Finding the share of Ni replaced by Pt that gives TiNiSi (half-Heusler) a chosen lattice parameter a

I tried to determine the share of Ni replaced by Pt at which TiNiSi (half-Heusler) reaches a lattice parameter a of 5.8080 Å, allowing a deviation of 0.0200 Å. All runs were done with PBE in VASP. My calculations are limited to the settings 0, 25, 50, 75 and 100 %.

At 50 %, where I began, the value came out as 5.7438 Å. Since the result was too low and a single run did not show the direction, I ran a second calculation at 0 %, which gave 5.5749 Å. The straight line through the two most recent points meets the target at about 69 %, so I chose 75 % as the nearest possible setting. This gave 5.8215 Å. The result is within the tolerance, which ended the search after three runs.